The aim is to find the biaxial strain in the (0001) plane at which WMoSe4 (P-6m2) has a density of 7.820 g/cm³, within 0.010 g/cm³. Method: rev-vdW-DF2 in VASP. Calculations can be done at -0.8, 0, +0.8 and +1.6 % and at no other setting.

The first run, at 0 %, gives 8.019 g/cm³. The value so far is too high. Since stretching a crystal usually lowers its density, the next setting is +0.8 %. It gives 7.922 g/cm³. A straight line through the two latest runs points to about +1.64 %. The run at +1.6 %, closest to it, gives 7.827 g/cm³. The result lies within the tolerance, so no further run is needed.